Aim: find the biaxial strain in the (0001) plane at which Ga2In2TeSe3 (P3m1) has a minimum direct gap of 0.691 eV, within 0.020 eV. The runs use PBE+D3(BJ) in GPAW. Runs can only be done at -2.4, -1.6, -0.8 and 0 %. Nothing in between is available.

At 0 % the calculation returns 0.236 eV. Value too low on the first run, at the limit of the range. With only one side left to try, −1.6 % is the obvious next step. It returns 0.534 eV.

Drawing a straight line through the last two points puts the target near −2.44 %. We run the nearest available setting, −2.4 %, and get 0.696 eV. That is within the tolerance of the target, so the search stops here after three runs.